### Finding the pressure that gives ScAlO3 (R-3c) a chosen lattice parameter c

At which pressure does the lattice parameter c of ScAlO3 (R-3c) come to 12.408 Å, within 0.030 Å? This is answered with PET-OMat-S in UPET 0.3.1. Values can be obtained at 0, 5, 10, 15 and 20 GPa, but not in between.

A first run is made at 0 GPa. The result is 12.611 Å. So far the value is too high. It is known that pressure usually shortens the lattice parameters. The search therefore moves to 10 GPa, which gives 12.331 Å.

By a linear estimate from the last two runs, the target lies at about 7.3 GPa. The next run is at 5 GPa, the closest setting. It gives 12.462 Å. Neither 5 GPa nor 10 GPa reaches 12.408 Å within the tolerance, though the target lies between their results. These two settings are neighbours, so no setting fits. Of the two, 5 GPa is closer, with 12.462 Å. A straight line through both results meets the target near 7.1 GPa.